Search over biaxial strain in the (0001) plane for a target mean nearest-neighbour distance of Si8GeSn (R3m)

For Si8GeSn (R3m), the question was at which biaxial strain in the (0001) plane its mean nearest-neighbour distance would equal 2.3836 Å, within 0.0006 Å. It was answered with PET-OMAD-S calculations run in UPET 0.3.1. Only -0.75, 0, +0.75 and +1.5 % were available as settings for the runs.

The first run, at +0.75 %, gave 2.3805 Å.

The last value was too low. The next setting, +1.5 %, was taken from the side indicated by the fact that stretching a crystal usually moves its atoms apart, and the run gave 2.3835 Å. The result matched the target of 2.3836 Å within the tolerance, and no further runs were made.